For 13 sheets that contain sulfur, the minimum direct gap is computed candidate by candidate with r2SCAN in GPAW 26.7.0 until one reaches 3.10 eV within 0.07 eV. Previously calculated mean nearest-neighbour distances for all candidates are as follows.

```
candidate     mean nearest-neighbour distance (Å)
NbS2Br2                                    2.3984
Ga6Te3SeS2                                 2.4539
ZrSn2Se3S3                                 2.5911
AlS                                        2.3179
Pt2SnTe3SeS2                               2.5271
Ga4TeSe2S                                  2.4475
ZrHfSn2S8                                  2.5419
CdS                                        2.6692
Ga4Se3S                                    2.4179
Ge2Sb2S5                                   2.6755
ScSbS3                                     2.6023
Hf3SeS5                                    2.5600
Ge2Bi2S5                                   2.7175
```

Previous results for sheets that contain sulfur establish a tendency for the minimum direct gap to be smaller where the mean nearest-neighbour distance is larger. The search makes use of this.

The search starts with Ga4Se3S: 2.58 eV. The last value lies below the target. Moving to a smaller mean nearest-neighbour distance, AlS (2.3179 Å) is calculated, and 3.07 eV is obtained. This crystal is therefore identified as the one sought, and no further candidates are examined.